For HfCo2Si2 (I4/mmm), the share of Si replaced by Ge is sought at which the lattice parameter c equals 9.5610 Å to within 0.0200 Å. The runs are done with r2SCAN in the unnamed plane-wave code. Runs are available only at 0, 25, 50, 75 and 100 %.

At 100 %, the first result is 9.9337 Å. With the extreme setting, the first result was too high. The search therefore continued on the one remaining side with 75 %, which gave 9.8344 Å. A linear estimate from the last two results puts the target near 6 %. The closest setting is 0 %, which gives 9.5472 Å. The target of 9.5610 Å is met within the tolerance, and the search is complete.

The runs described above are collected below in chronological order.

| share replaced (%) | c (Å) |
|---|---|
| 100 | 9.9337 |
| 75 | 9.8344 |
| 0 | 9.5472 |